For AlN (rock salt), the share of Al replaced by Ga giving a maximum zone-centre vibration frequency of 642 cm⁻¹, within 7 cm⁻¹, is located through PBEsol calculations in VASP 6.6.1. Only the following settings are available for runs: 0, 25, 50, 75 and 100 %.

The search begins at 100 %, with a result of 567 cm⁻¹. The opening run at the end of the available range fell short of the target. With one side excluded, 75 % is tried next. It gives 603 cm⁻¹. A straight line through the last two runs reaches the target near 48 %. The nearest available setting, 50 %, gives 641 cm⁻¹. This is close enough to 642 cm⁻¹. The search is complete.